Which share of Te replaced by Se puts the density of BiSbTe3 (R3m) at 7.333 g/cm³, within 0.006 g/cm³? Calculations with LDA in CP2K 2026.2 settle it. Runs are only available at 0, 33.3, 66.7 and 100 %.

Starting at 0 %: 7.345 g/cm³.

The value from the first run, at the edge of the available settings, is too high. That leaves one direction only, and 33.3 % gives 7.330 g/cm³.

This is within the tolerance, and the search is done.

An interpolation between the runs puts exactly 7.333 g/cm³ at about 26.6 %.